**Looking through crystals of space group P4_2/mnm for a suitable formation energy**

The question here is which of 12 crystals of space group P4_2/mnm has a formation energy of -2.322 eV/atom, within 0.060 eV/atom. The formation energy is calculated one candidate at a time with PBE+U in VASP.

The table below lists the volume per atom of each candidate, taken from earlier calculations.

\begin{tabular}{lr}
\hline
candidate & volume per atom (Å³) \\
\hline
Cs2Na4Ni2O5 & 17.4 \\
Cr2ReO6 & 10.8 \\
K2Zn2Fe4O7 & 14.2 \\
Li2VF6 & 11.0 \\
Cs2K4Mn2O5 & 23.2 \\
K2Zn4Fe2O7 & 13.7 \\
V2ReO6 & 11.1 \\
Na6Co2O5 & 15.2 \\
Mn2SbO6 & 11.0 \\
Rb2Zn2Fe4O7 & 14.5 \\
Nb2VO6 & 12.1 \\
Cs2Zn2Fe4O7 & 15.0 \\
\hline
\end{tabular}

The choice of candidates was guided by a trend seen in earlier results for crystals of space group P4_2/mnm: those with a larger volume per atom mostly have a higher formation energy.

The first candidate is Cs2Na4Ni2O5, and its formation energy comes out as -1.304 eV/atom.

Since the result is above the target, a crystal with a smaller volume per atom is chosen next. This is V2ReO6, whose volume per atom is 11.1 Å³, and it gives -2.316 eV/atom.

This result is close enough to the target of -2.322 eV/atom, so the search ends with this crystal after two runs.